## Finding the share of S replaced by Se that gives MgHgS2 (P-4m2) a set lattice parameter a

The task was to find the share of S replaced by Se that brought the lattice parameter a of MgHgS2 (P-4m2) to 4.12 Å, within 0.01 Å. Calculations were done with PBEsol+D3(BJ) in SIESTA 5.4.2. The available runs covered 0, 25, 75 and 100 % and no other settings.

At 25 %, the first result was 4.18 Å. The value was above the target, and the direction was not yet known, so we tried 0 % next. This gave 4.12 Å. The value was within the tolerance, which ended the search.